**Adjusting biaxial strain in the (10-10) plane to reach a set volume per atom for Ru2B3 (P6_3/mmc)**

Aim: find the biaxial strain in the (10-10) plane at which Ru2B3 (P6_3/mmc) has a volume per atom of 9.49 Å³, within 0.02 Å³. Calculations with PET-MAD-S 1.6 in UPET 0.3.1. Only the following settings are open for runs: -1, 0, +1 and +2 %.

Starting at 0 %, the result is 9.38 Å³. So far the value is too low. The next run uses +1 %, chosen because stretching a crystal usually gives it more volume. It gives 9.50 Å³.

The target was 9.49 Å³, and this result is within tolerance. Done. The interpolated setting for exactly 9.49 Å³ is about +0.92 %.